Finding the biaxial strain in the (001) plane that gives TaNb3As2P2 (Cm) the in-plane stress we want

This example shows how to search for the biaxial strain in the (001) plane that brings the in-plane stress of TaNb3As2P2 (Cm) to 3.051 GPa, within 0.300 GPa. Each run is a MACE-MPA-0 calculation in MACE 0.3.16. We are limited to a fixed set of settings here, namely -1, -0.5, +0.5 and +1 %, so no other values can be chosen.

Our first calculation is at −0.5 %. The result is −1.750 GPa.

So far the value is too low. Since more stretching needs more tensile stress, the next setting to try is +0.5 %, which gives 1.673 GPa.

Using a linear estimate based on the last two runs, the target should lie at about +0.90 %. We try +1 %, the nearest available setting, which gives 3.241 GPa.

That falls within the tolerance, and the search is complete.